Among 12 crystals that contain vanadium, I want one whose density is 17.855 g/cm³, within 0.200 g/cm³. I run PBE in VASP, one candidate after another.

I already have the mean atomic mass for each candidate. It is listed here:

| candidate | structure | mean atomic mass (u) |
|---|---|---|
| TaVO5 | Pm | 45 |
| VMo4 | Fmmm | 87 |
| NbV5Sn2 | P-4m2 | 73 |
| TaVO5 | I4mm | 45 |
| VRe4 | Fmmm | 159 |
| Ta3V3N4 | P4mm | 75 |
| Sr2VCrO6 | P4/mmm | 37 |
| TaVIn2O8 | Amm2 | 49 |
| HfVCN | R3m | 64 |
| HfV3C4 | C2/m | 47 |
| HfV3O8 | C2/m | 38 |
| VCrP2 | Imm2 | 41 |

I rely on a trend seen in earlier results for crystals that contain vanadium: a higher mean atomic mass usually means a higher density.

Starting with TaVO5 (I4mm): 4.259 g/cm³.

That is below the target. Next is VRe4, with a higher mean atomic mass of 159 u. Result: 17.977 g/cm³.

This crystal meets the target. Done after two runs.